Finding the share of Li replaced by Na that gives LiH (rock salt) the wanted volume per atom

At which share of Li replaced by Na does the volume per atom of LiH (rock salt) reach 7.885 Å³, within 0.300 Å³? To answer this, we ran PBE calculations in Quantum ESPRESSO. Keep in mind that results exist only at 0, 25, 50, 75 and 100 %.

At 25 %, the first result is 9.822 Å³. Too high so far. To see which way the value moves, we add a run at 50 %, which gives 11.390 Å³. That moved away from the target, so we switch to the other side and try 0 %, which gives 8.049 Å³. It is within the tolerance, so the search is done after three runs.